**Searching crystals of space group Imm2 for a set minimum direct gap**

Of 13 crystals of space group Imm2, we looked for one with a minimum direct gap of 1.28 eV to within 0.10 eV, calculating the minimum direct gap with PBEsol in GPAW 26.7.0 for one candidate at a time. Values of mean nearest-neighbour distance for all candidates were already available from earlier calculations:

```
candidate  mean nearest-neighbour distance (Å)
GaB2Sb2As                               2.2046
Mg2Zn3Te5                               2.6575
Zn3TeSeS                                2.4290
Cd3Se2S                                 2.5567
AlGaTeS2                                2.3493
TiSiO4                                  1.6748
Mg2SiH2O5                               1.4743
Si3Ge3N8                                1.8614
BaCaTi2O6                               2.0233
TaNbN2                                  2.2142
YAlInN3                                 2.1747
Si2GeSnO8                               1.8118
Zn3SeS2                                 2.3362
```

For crystals of space group Imm2, a larger mean nearest-neighbour distance had mostly come with a smaller minimum direct gap in earlier results, so the search followed that trend.

1. The minimum direct gap of Si3Ge3N8, the first candidate, was 2.09 eV.
2. The result was above the target, so YAlInN3 came next, at a larger mean nearest-neighbour distance of 2.1747 Å. It gave 1.40 eV.
3. A linear estimate from the last two results gave a mean nearest-neighbour distance of about 2.2292 Å. The closest remaining candidate was TaNbN2 (2.2142 Å), which gave 0.62 eV.
4. Too low: the next choice was GaB2Sb2As, whose mean nearest-neighbour distance was smaller at 2.2046 Å. The result was 1.09 eV.

The search closed after four runs without a result. Judged by the values obtained and the rule guiding the search, the mean nearest-neighbour distance sought lay between 2.1747 Å and 2.2046 Å. None of the candidates not yet computed fell within those limits. The closest value was 1.40 eV, for YAlInN3.